For ZnGa2Se4 (Ama2), the aim is an in-plane stress of 0.30 GPa, within 0.06 GPa, by adjusting the biaxial strain in the (001) plane. Each run is calculated with PET-MAD-S 1.6 in UPET. Runs could be performed at -1, -0.5, +0.5 and +1 % and at no other settings.

The initial run at -0.5 % yields -0.34 GPa. Since more stretching needs more tensile stress and the present value is too low, +0.5 % is the natural next setting. It yields 0.26 GPa. This falls within the tolerance, which concludes the search.